**Solution: the biaxial strain in the (111) plane needed for a given mean nearest-neighbour distance of BaZrO3 (cubic perovskite)**

Problem: find the biaxial strain in the (111) plane for which the mean nearest-neighbour distance of BaZrO3 (cubic perovskite) is 2.277 Å, within 0.002 Å. Method: calculations with PBE, carried out in VASP 6.6.1. Only the settings -2, -1, 0, +1 and +2 % are available for the runs, so the answer has to be one of these.

The first run, at +1 %, gives 2.296 Å. It is known that stretching a crystal usually moves its atoms apart. Since the value so far is too high, this points the search toward 0 %, and that setting gives 2.289 Å. From a straight line through the two latest points, the target should be near −1.7 %. At −2 %, the nearest possible setting, we get 2.264 Å. The linear estimate from the last two runs is about −1.0 %. The closest setting we can use is −1 %, and there the result is 2.276 Å. No more runs are needed, since this result is within the tolerance of the target.